Which thickness of a film with (110) faces brings the ionisation energy of BP (zinc blende) to its target value

The question for this part of the work was at what thickness of a film with (110) faces the ionisation energy of BP (zinc blende) comes to 5.480 eV, within 0.005 eV. We answered it with PBEsol calculations in GPAW. Only the settings 6.4, 11.2, 16 and 20.8 Å were available for runs, and no values between them have been computed.

We began at 6.4 Å and obtained 5.768 eV. After the first run, made at an extreme of the range, came out too high, the direction of the search was fixed, and the following run at 11.2 Å produced 5.542 eV. That step was in the right direction but fell short, and going on to 16 Å gave 5.483 eV. That is close enough to the target of 5.480 eV, and no further runs were needed.